Which of 9 crystals that contain nitrogen has a band gap of 1.714 eV, to within 0.100 eV? The band gap is calculated with revPBE in GPAW 26.7.0, one candidate at a time. Relaxation of the structures was done first, with PBEsol.

Below are the candidates and their already known mean atomic mass.

| candidate | structure | mean atomic mass (u) |
|---|---|---|
| GaAl3N4 | P-43m | 25.8 |
| AlGa2InP2N2 | Pm | 46.4 |
| ZnGeN2 | P2_1/c | 41.5 |
| Si5CN8 | I-4 | 18.9 |
| TiCrCN | Cm | 31.5 |
| Sn3N4 | P6_3/m | 58.9 |
| Si3Ge3N8 | Pm | 29.6 |
| ZrVCN | P3m1 | 42.0 |
| InBPN | P3m1 | 42.7 |

Earlier results for crystals that contain nitrogen show that those with a higher mean atomic mass mostly have a smaller band gap. This guides the choice here, though the rule is drawn from crystals that contain nitrogen only. Starting with GaAl3N4, the result is 3.460 eV. Since the value is too high, ZnGeN2 is chosen for its higher mean atomic mass of 41.5 u. Its result is 1.726 eV. That result meets the target of 1.714 eV, and the search stops after two runs.